Our target is a work function of 4.31 eV for Ta2WCN2 (Amm2), with a tolerance of 0.01 eV. The quantity to vary is the thickness of a film with (010) faces. Calculations are done with PBEsol in VASP 6.6.1. Runs are possible only at the settings 4.4, 5.8, 7.3 and 8.8 Å.

A first calculation at 7.3 Å yields 4.53 eV. The value exceeds the target. We do not yet know the direction of change, so a second run is made at 5.8 Å. The result is 4.49 eV. We are closer, but still short of the target. We push on to 4.4 Å and get 4.31 eV. The result agrees with the target 4.31 eV within the tolerance. We stop after three runs.